ZrHfCo6B (P4mm): adjusting biaxial strain in the (100) plane to reach a chosen density

Task for ZrHfCo6B (P4mm): tune the biaxial strain in the (100) plane until the density hits 10.126 g/cm³, within 0.030 g/cm³. All runs use PET-OMat-S in UPET 0.3.1. We can run the calculations only at -3.6, -2.4, -1.2 and 0 %.

We begin with 0 %, which yields 9.722 g/cm³. So far the value is too low, and stretching a crystal usually lowers its density. This points to -2.4 % as the next setting. It gives 10.037 g/cm³. We fit a straight line to the last two runs, which hits the target near -3.1 %. The run at -3.6 %, closest to that, gives 10.198 g/cm³. The available settings offer no match. -3.6 % and -2.4 % are neighbours whose results enclose 10.126 g/cm³, and both miss it by more than the tolerance. The nearest is -3.6 %, which gives 10.198 g/cm³, and a straight line between the results crosses the target near -3.1 %.